To find which of 16 crystals that contain silicon has a minimum direct gap of 1.866 eV within 0.200 eV, candidates are calculated singly with PBEsol in SIESTA.

The mean atomic mass is already known for each candidate:

```
candidate    structure  mean atomic mass (u)
Si2Ge3PbN8          C2                  42.4
Hf2SiN4          I-42d                  63.0
Sc2SiGeO7           Cm                  27.5
SiGeSnN4    I2_12_12_1                  39.4
SiO2            rutile                  20.0
In2SiGeO7           Cm                  40.2
ZnSiN2          Pna2_1                  30.4
Sc3Si6N11         P4bm                  22.9
SiGeSn2O8          I-4                  38.8
LaNbSi2O8        I-4m2                  34.7
Hf2SiGeO8         P3m1                  48.8
Si5Ge3              Pm                  44.8
SiC               Iba2                  20.0
ZrSiGeN4    I2_12_12_1                  35.4
ZrSiC2             R3m                  35.8
SiO2          I4_1/amd                  20.0
```

Earlier data on crystals that contain silicon show that the minimum direct gap is mostly smaller where the mean atomic mass is higher. This holds for crystals that contain silicon and directs the search.

First, Sc3Si6N11 is calculated: 2.485 eV.

Since the value is above the target, ZnSiN2 is chosen for its higher mean atomic mass of 30.4 u. Its result is 3.820 eV.

With ZnSiN2, the result moves the wrong way despite the rule of thumb, so the mean atomic mass does not explain everything. The search proceeds. Since the value is above the target, Si5Ge3 is chosen for its higher mean atomic mass of 44.8 u. Its result is 0.651 eV.

The last two results, joined by a straight line, point to a mean atomic mass of about 39.3 u. SiGeSnN4, at 39.4 u, is the closest left and gives 1.765 eV.

The search ends with this crystal, which meets the target of 1.866 eV after four runs.